How biaxial strain in the (001) plane controls the density of Be5Al4Fe2 (C2/m)

Goal of this search: a density of 3.60 g/cm³ for Be5Al4Fe2 (C2/m), with a tolerance of 0.01 g/cm³. The setting varied is biaxial strain in the (001) plane. Calculations use PBE in VASP. Only a limited set of settings is available. It consists of -1.2, 0, +1.2 and +2.4 %.

We start at 0 %. The result is 3.53 g/cm³. We know that stretching a crystal usually lowers its density. The current value is too low. This points to −1.2 % as the next setting. The result is 3.60 g/cm³. This is within the tolerance. The search ends.